Tuning the density of Tl2CdGeTe4 (I-42m) by strain along [001] under uniaxial stress

Aim: the strain along [001] under uniaxial stress that brings the density of Tl2CdGeTe4 (I-42m) to 7.65 g/cm³, within 0.01 g/cm³. Method: PBEsol in GPAW 26.7.0. My calculations are restricted to the settings -2, -1, 0, +1 and +2 %, so I cannot evaluate any value in between.

Run 1 is at 0 %. It gives 7.60 g/cm³. The last run left the value too low. Given that stretching a crystal usually lowers its density, the next setting should be −2 %. With it I get 7.65 g/cm³. This is close enough to 7.65 g/cm³, so no further run is needed.